Out of 12 crystals that contain hafnium, one with a longitudinal speed of sound of 3.9 km/s is wanted, within 0.1 km/s. The longitudinal speed of sound of each candidate is calculated separately, with MACE-MPA-0 in MACE.

The following table gives the volume per atom of the candidates, based on earlier calculations.

| candidate | volume per atom (Å³) |
|---|---|
| Hf5B4C (R-3m) | 13.967 |
| Zr2HfN3 (Pmmn) | 12.047 |
| HfTaB2 (P4/mmm) | 13.156 |
| HfWO4 (Pc) | 11.736 |
| HfSnS4 (Imma) | 23.937 |
| Ba2CaHf3O9 (P4/mmm) | 14.504 |
| HfSiSn2O8 (Pmmm) | 11.553 |
| Hf3Al5 (Pmmm) | 17.886 |
| MgHfSi (P6_3/mmc) | 17.543 |
| CaHfAs2 (R-3m) | 22.902 |
| SrHf2PbO6 (Fm-3m) | 14.300 |
| HfTaGe2 (P4/mmm) | 18.699 |

Since earlier results for crystals that contain hafnium mostly pair a larger volume per atom with a lower longitudinal speed of sound, the volume per atom of each candidate serves as a guide to its longitudinal speed of sound.

We start with HfSiSn2O8, which gives 6.9 km/s.

Since the value is too high, the next choice is HfSnS4, with a larger volume per atom of 23.937 Å³. The result is 3.9 km/s.

With this result, the search for a crystal near 3.9 km/s is complete.